Among 9 crystals of space group I4mm that contain tungsten, one with an elastic constant C11 of 215 GPa, within 10 GPa, is sought. Calculations use PET-OMat-S in UPET, one candidate per run. For each candidate, the mean nearest-neighbour distance is available from earlier calculations. The values are as follows.

| candidate | mean nearest-neighbour distance (Å) |
|---|---|
| TaNbWC3 | 2.1968 |
| TiCu2AgW | 2.7080 |
| TaW2Si3Ge3 | 2.6684 |
| HfW2Si3Ge3 | 2.6747 |
| WMo3Si4Ge4 | 2.6414 |
| TiTaWC3 | 2.1428 |
| PdWSi | 2.5618 |
| VW2Si3Ge3 | 2.6109 |
| NbW2Si3Ge3 | 2.6710 |

For crystals of space group I4mm that contain tungsten, earlier results link a larger mean nearest-neighbour distance to a lower elastic constant C11 in most cases. This trend guides which candidate comes next. Candidate one, WMo3Si4Ge4, yields 390 GPa. The result is above target. Next is TiCu2AgW, with a larger mean nearest-neighbour distance of 2.7080 Å, giving 215 GPa. The target is met within the tolerance, and this crystal ends the search.